For GaSe (P6_3mc), we search for the strain along [11-20] under uniaxial stress that gives a volume per atom of 24.469 Å³, with a tolerance of 0.010 Å³. The calculations use r2SCAN+D3(BJ) in VASP. Calculations are limited to this set: -0.5, 0, +0.5 and +1 %.

At +1 %, our first calculation gives 24.623 Å³.

A value that is too high has to be corrected, and because stretching a crystal usually gives it more volume, the correction means going to +0.5 %. That run gives 24.544 Å³.

A linear estimate from the last two runs points to about +0.03 %. We take 0 %, the closest available setting, and get 24.471 Å³.

That falls within the tolerance, so the search is finished.